To find the biaxial strain in the (0001) plane that gives GaInSeS (P-3m1) a volume per atom of 26.5 Å³ (within 0.1 Å³), I ran UPET with PET-MAD-S 1.6+D3(BJ) at several settings. Keep in mind that the settings are limited to 0, +1.2, +2.4 and +3.6 %.

First I tried +2.4 %. The result was 26.1 Å³. The value is too low. From physics, stretching a crystal usually gives it more volume. So the next run uses +3.6 %. The result is 26.5 Å³. This lies within the tolerance of the target. The search took two runs.